Goal for Ti3V2Si3 (P6_3/mcm): find the biaxial strain in the (10-10) plane at which its volume per atom reaches 14.242 Å³, within 0.030 Å³. We calculate this with CHGNet 0.3.0 in the chgnet package. The available settings are limited to -1.5, 0, +1.5 and +3 %, and the answer must be sought among these.

The first run, at +3 %, gives 14.880 Å³. With the value too high and knowing that stretching a crystal usually gives it more volume, we step over to 0 %. That run gives 14.454 Å³. Going by a linear estimate, about -1.5 %. The nearest setting is -1.5 %, giving 14.235 Å³. Close enough to 14.242 Å³, so we're done.